Calculations with AK13 in VASP 6.6.1, one candidate at a time, are used to find which of 13 crystals that contain germanium has a band gap of 1.52 eV, allowing 0.10 eV. Before these calculations, the crystal structures had been relaxed with a different method, r2SCAN.

What is known beforehand is the mean atomic mass of each crystal, listed in the table below.

| candidate | structure | mean atomic mass (u) |
|---|---|---|
| MgGeAsP | I2_12_12_1 | 50.71 |
| Si7Ge | Pmm2 | 33.65 |
| Ge3SnO8 | Pmmm | 38.72 |
| Zn2Cu4GeSnSe8 | Amm2 | 75.50 |
| ZnGeP2 | I-42d | 49.99 |
| SiGe3O8 | Pmmm | 31.16 |
| SrAlGaGe2O8 | P3 | 35.20 |
| Mg2SiGeP4 | I-4 | 34.15 |
| Zn2GePbP4 | I-4 | 66.81 |
| ZnCu2GeSe4 | I-42m | 72.62 |
| Zn2SiGeP4 | I-4 | 44.42 |
| TiGe3O8 | Pmmm | 32.81 |
| SiGe | zinc blende | 50.36 |

The choice is guided by a trend seen in earlier results for crystals that contain germanium: those with a higher mean atomic mass mostly have a smaller band gap.

For Mg2SiGeP4, the first crystal tried, the result is 2.34 eV. That is too high, so the next candidate should have a higher mean atomic mass: Ge3SnO8, with 38.72 u. It gives 2.11 eV. On a linear estimate from the last two results, the target lies at a mean atomic mass near 50.44 u. SiGe, with 50.36 u, is the closest of the remaining crystals and gives 1.53 eV. This is within the tolerance of the target value, so this crystal is the answer.